Which of 13 films that contain molybdenum has a surface energy of 3.319 J/m², within 0.060 J/m²? The surface energy is calculated with PBE in the unnamed code, one candidate at a time. Earlier calculations give the mean nearest-neighbour distance of each candidate:

| candidate | crystal structure | film | mean nearest-neighbour distance (Å) |
|---|---|---|---|
| MnMoO4(001) | P2/c | 5.0 Å | 1.813 |
| MoN(10-10) | P6_3/mmc | 5.0 Å | 2.077 |
| VNi4Mo(110) | C2/m | 4.9 Å | 2.409 |
| NbMoN2(11-20) | P3m1 | 4.4 Å | 2.072 |
| W2Mo5(001) | C2/m | 10.5 Å | 2.632 |
| MoSiC2(11-20) | P3m1 | 6.2 Å | 1.883 |
| HfTa2Mo2C5(110) | C2/m | 8.9 Å | 2.073 |
| RuMo(110) | CsCl type | 6.6 Å | 2.623 |
| W2MoN3(010) | Cm | 8.6 Å | 2.122 |
| NbMo2CN2(11-20) | P3m1 | 5.8 Å | 2.074 |
| MoC(11-20) | WC type | 8.7 Å | 2.128 |
| W5Mo(010) | Cmmm | 6.8 Å | 2.697 |
| Ta2Mo3(010) | Fmmm | 4.6 Å | 2.607 |

Earlier results for films that contain molybdenum show that those with a larger mean nearest-neighbour distance mostly have a higher surface energy. This guides the choice of candidates. For W2MoN3(010), the first candidate, the surface energy is 1.742 J/m². Below target, so the next candidate is W2Mo5(001), with a larger mean nearest-neighbour distance of 2.632 Å. It gives 3.186 J/m². By a linear estimate, the target corresponds to a mean nearest-neighbour distance of about 2.679 Å. Among the remaining crystals, W5Mo(010) at 2.697 Å is closest. It gives 3.267 J/m². This matches 3.319 J/m² within the tolerance. The search ends here.